## Search over thickness of a film with (100) faces for a target work function in WO2 (rutile)

We look for the thickness of a film with (100) faces that gives WO2 (rutile) a work function of 6.18 eV, to within 0.01 eV, using PBE in the unnamed plane-wave code. We can run the calculations only at 5, 7.5, 10 and 12.5 Å.

At 10 Å the calculation returns 5.89 eV. That is too low, and one run does not show which way to go. A second run at 5 Å gives 6.18 eV. The value is close enough to 6.18 eV, so the search closes after two runs.